How to find the strain along [0001] under uniaxial stress that gives Zn4TeSeS2 (P3m1) a wanted band gap

Here we search for the strain along [0001] under uniaxial stress that gives Zn4TeSeS2 (P3m1) a band gap of 0.714 eV, with a tolerance of 0.010 eV, by running r2SCAN calculations in GPAW. Runs are available at -2, -1, 0, +1 and +2 % and at no other settings.

A first calculation at 0 % yields 0.785 eV. We are above the target, so we need a second point to see the trend. At +2 % we get 0.633 eV. A straight line through the last two runs reaches the target at about +0.9 %. The nearest available setting is +1 %, which gives 0.714 eV. This is within the tolerance of the target, so the search ends here after three runs.

The table below lists every run described above, in the order in which it was made.

```
strain (%)  band gap (eV)
0                   0.785
2                   0.633
1                   0.714
```